Finding a crystal among crystals of four elements that has the wanted transverse speed of sound

The aim is to find, among 14 crystals of four elements, one with a transverse speed of sound of 2.1 km/s, within 0.1 km/s. We calculate the transverse speed of sound for one candidate at a time with PET-OMAD-S in UPET 0.3.1. Earlier calculations give the mean nearest-neighbour distance of each candidate, listed below.

```
candidate   structure  mean nearest-neighbour distance (Å)
Ga4CdBi4S         R3m                               2.6318
SrCaSbI          Pmmm                               3.1608
LiMgRhSn        F-43m                               2.7448
TiNbCN          I-4m2                               2.1315
Ti2WSi5Ge          C2                               2.5242
Cd2HgSeS2        P3m1                               2.5457
GaIn3SbAs3         Pm                               2.5831
Hf2SiGeO8        Pmmm                               1.9263
Ba2YTaO6        Fm-3m                               2.2113
CdHgAs2P2          C2                               2.4148
NaLiHgTe2       P-4m2                               2.8978
Na3ScIn2S6       C2/m                               2.6663
Rb2NaInF6       Fm-3m                               2.2997
Al2GaSbAs2       P3m1                               2.4895
```

Among crystals of four elements, a larger mean nearest-neighbour distance has mostly gone with a lower transverse speed of sound in earlier results, and the search uses that as a guide.

First up is Ba2YTaO6. Its transverse speed of sound comes out at 3.3 km/s. That is too high, so next comes a crystal with a larger mean nearest-neighbour distance: GaIn3SbAs3, at 2.5831 Å. It gives 2.1 km/s. So this is the crystal we were looking for.